The aim was to find the strain along [11-20] under uniaxial stress for which the volume per atom of MoS2 (R3m) equals 17.28 Å³ within 0.01 Å³. All runs used PBE+D3(BJ) in GPAW 26.7.0. Calculations are available only at the following settings: 0, +0.8, +1.6 and +2.4 %.

We began at 0 %, which yields 17.16 Å³. Because stretching a crystal usually gives it more volume, a value that is too low indicates on which side the target lies. The next run was therefore made at +1.6 % and yielded 17.31 Å³. Since the target falls between the values obtained at 0 % and +1.6 %, we chose +0.8 %, which lies between them. This yields 17.24 Å³. The search ends without a setting that meets the tolerance. The target of 17.28 Å³ falls between the results obtained at +0.8 % and +1.6 %, which are adjacent among the available settings. The nearest value, 17.31 Å³, belongs to +1.6 %. A straight line between the two results would reach the target at about +1.26 %.